**Choosing the thickness of a film with (100) faces that gives LiGaO2 (Pna2_1) a target mean nearest-neighbour distance**

Suppose we need LiGaO2 (Pna2_1) with a mean nearest-neighbour distance of 1.8582 Å, within 0.0010 Å. Which thickness of a film with (100) faces achieves this? Calculations with MACE-MPA-0 in MACE will tell. Calculations are available only at the following settings: 5.4, 8.1, 10.8 and 13.5 Å.

At 10.8 Å, the first result is 1.8473 Å.

This is too low. With one point we cannot tell which way to go, so a second run is made at 8.1 Å. It gives 1.8299 Å.

The value moved away from the target. Going to the other side, to 13.5 Å, yields 1.8584 Å.

Since this result is within the tolerance of the target, no further run is needed.